Selecting the biaxial strain in the (001) plane for a given density in ZrNbCN (P4/mmm)

This section seeks the biaxial strain in the (001) plane for which ZrNbCN (P4/mmm) attains a density of 7.107 g/cm³, allowing a deviation of 0.020 g/cm³. The density is calculated with PET-OMat-S using UPET. Runs were possible at 0, +1.2, +2.4 and +3.6 % only, and the discussion below is confined to these settings.

The search begins at 0 %, where the result is 7.376 g/cm³.

At +2.4 %, the calculation gives 7.119 g/cm³. This setting was selected because the preceding value was too high and because stretching a crystal usually lowers its density. The deviation from the target is within the tolerance. The search is accordingly complete after two runs.